The aim was to find the biaxial strain in the (0001) plane that brings the volume per atom of NbWSe4 (P-3m1) to 20.4 Å³, within 0.1 Å³. The calculations used r2SCAN+D3(BJ) in VASP. Runs can be performed at -2.4, -1.6, -0.8 and 0 %, and at no other setting.

The initial run at 0 % resulted in 21.3 Å³. So far the result is too high. It is known that stretching a crystal usually gives it more volume. The search therefore moves to -0.8 %. There the value is 21.0 Å³.

The last two runs define a straight line that meets the target at roughly -2.40 %. The nearest setting we could use was -2.4 %, and it gave 20.4 Å³. This meets the tolerance. In total, the search required three runs.

The table that follows reports each run in the order of calculation.

```
strain (%)  volume per atom (Å³)
0                           21.3
-0.8                        21.0
-2.4                        20.4
```